Target formation energy among crystals of space group Im-3

Goal: a formation energy of -0.674 eV/atom, within 0.100 eV/atom, among 12 crystals of space group Im-3. One candidate per run, calculated with MACE-MPA-0 in MACE.

The mean nearest-neighbour distance of every candidate is known from earlier calculations and is listed below.

| candidate | mean nearest-neighbour distance (Å) |
|---|---|
| Hf4Zn3SnO12 | 2.11 |
| CaCu3Os4O12 | 2.02 |
| LaOs4P12 | 2.37 |
| Hf4Cu3SnO12 | 2.06 |
| TaAl12 | 2.75 |
| Ti4Zn3SnO12 | 2.03 |
| YOs4P12 | 2.37 |
| MnAl12 | 2.64 |
| LaFe4As12 | 2.40 |
| Zr4Zn3SnO12 | 2.12 |
| Al12Mo | 2.72 |
| CaCu3Sn4O12 | 2.05 |

In earlier results on crystals of space group Im-3, mean nearest-neighbour distances and formation energies mostly rise together, a larger mean nearest-neighbour distance going with a higher formation energy. The search relies on this.

1. The first candidate is TaAl12, with a formation energy of -0.083 eV/atom.
2. The result lies above the target, so the search moves to a smaller mean nearest-neighbour distance. MnAl12, at 2.64 Å, gives -0.102 eV/atom.
3. To lower the result, LaFe4As12 is tried, with a smaller mean nearest-neighbour distance of 2.40 Å. It gives -0.400 eV/atom.
4. The last two results give a linear estimate of about 2.18 Å for the mean nearest-neighbour distance, so Zr4Zn3SnO12, at 2.12 Å, is next. It gives -2.579 eV/atom.
5. Too low. A candidate with a larger mean nearest-neighbour distance is next, LaOs4P12 (2.37 Å), which gives -0.637 eV/atom.

The crystal therefore meets the target -0.674 eV/atom, which completes the search.